**Screening of crystals with the zinc-blende structure for a target band gap**

Among 12 crystals with the zinc-blende structure, the aim was to find one with a band gap of 0.41 eV within 0.07 eV. The band gap was calculated for one candidate at a time with vdW-DF-C09 in SIESTA. Previously calculated values of the volume per atom for the candidates are summarised below.

```
candidate	volume per atom (Å³)
GaSe	29.2
GaAs	23.3
HgSe	29.9
InSb	35.3
GaN	11.6
SiSn	27.6
GaBi	32.6
AlP	20.9
TiC	13.0
GaSb	29.3
GaP	20.7
BeSe	17.2
```

For crystals with the zinc-blende structure, previous results indicated that a larger volume per atom was mostly accompanied by a smaller band gap. This trend was used to choose the next candidate.

Starting with GaN, we obtained 1.67 eV. The next candidate, AlP, was chosen for its larger volume per atom of 20.9 Å³, because the previous value was too high. It gave 1.50 eV. Since the value exceeded the target, the next candidate had a larger volume per atom. This was GaSb (29.3 Å³), which gave 0.00 eV. The straight line through the previous two results reached the target at a volume per atom of about 27.0 Å³. Among those left, SiSn was nearest, at 27.6 Å³, and its result was 0.45 eV. With this result, the crystal that was looked for had been found.